At which biaxial strain in the (001) plane does the density of YSe (rock salt) come to 5.902 g/cm³, within a tolerance of 0.020 g/cm³? To answer this, a series of PBE calculations was run in CP2K. Calculations are available only at -3, -2, -1 and 0 %, so the answer can be given only in terms of these settings.

The first setting tried is 0 %, which gives 5.808 g/cm³. The present value is too low. Given that stretching a crystal usually lowers its density, the appropriate step is towards −1 %, and the run at that setting returned 5.911 g/cm³. Since this agrees with the target of 5.902 g/cm³ within the tolerance, no further runs are needed. By interpolation between the runs, a value of exactly 5.902 g/cm³ corresponds to a setting of about −0.91 %.